Target: a volume per atom of 10.73 Å³ for Ga2O3 (C2/m), within 0.01 Å³. The setting varied is strain along [100] under uniaxial stress, and each run uses PBEsol in VASP. No settings other than 0, +1.2, +2.4 and +3.6 % are available for calculation.

The search starts at 0 %, which gives 10.58 Å³. +2.4 % is chosen next because the value is too low and stretching a crystal usually gives it more volume. It gives 10.68 Å³.

Drawing a straight line through the last two results gives about +3.6 %, so the next run is at +3.6 %, the nearest setting. It gives 10.73 Å³. That meets the target of 10.73 Å³ within the tolerance, and the search stops after three runs.

All runs described above are listed below in the order in which they were carried out.

| strain (%) | volume per atom (Å³) |
|---|---|
| 0 | 10.58 |
| 2.4 | 10.68 |
| 3.6 | 10.73 |